Among 10 crystals that contain selenium, one was sought with a minimum direct gap of 1.285 eV, within 0.060 eV. The PBEsol calculations, run in VASP, took one candidate at a time.

For each candidate, the formation energy was known from previous calculations. These values are collected in the following table.

```json
[
  {"candidate": "ZnCd3HgSe5 (Cm)", "formation energy (eV/atom)": -0.50},
  {"candidate": "Mg2CdSe2S (Imm2)", "formation energy (eV/atom)": -1.04},
  {"candidate": "ZrSn3Se2S6 (Cm)", "formation energy (eV/atom)": -0.63},
  {"candidate": "Be3CdSe2S2 (R3m)", "formation energy (eV/atom)": -0.75},
  {"candidate": "Zn3CdSe2S2 (Cmm2)", "formation energy (eV/atom)": -0.68},
  {"candidate": "Sc2AgAsSe2 (I-4m2)", "formation energy (eV/atom)": -0.89},
  {"candidate": "Zn2Cd4Se5S (P3m1)", "formation energy (eV/atom)": -0.58},
  {"candidate": "Zn3SeS2 (P31m)", "formation energy (eV/atom)": -0.75},
  {"candidate": "Zn7Se6S (Imm2)", "formation energy (eV/atom)": -0.68},
  {"candidate": "Na2CdSe2 (Ibam)", "formation energy (eV/atom)": -0.85}
]
```

Earlier results for crystals that contain selenium showed that those with a higher formation energy mostly had a smaller minimum direct gap, and this guided the choice.

1. The calculation for Zn3CdSe2S2, the first candidate, gave 1.213 eV.
2. That was too low, so the next candidate had a lower formation energy: Be3CdSe2S2, with -0.75 eV/atom. It gave 1.173 eV.
3. Contrary to the rule of thumb, Be3CdSe2S2 took the value further from the target. The formation energy alone did not decide the outcome, and the search continued. Since the value was below the target, Na2CdSe2 was tried next, with a lower formation energy of -0.85 eV/atom. The result was 1.264 eV.

That was close enough to 1.285 eV, so this crystal was the one the search had been looking for. It took three runs.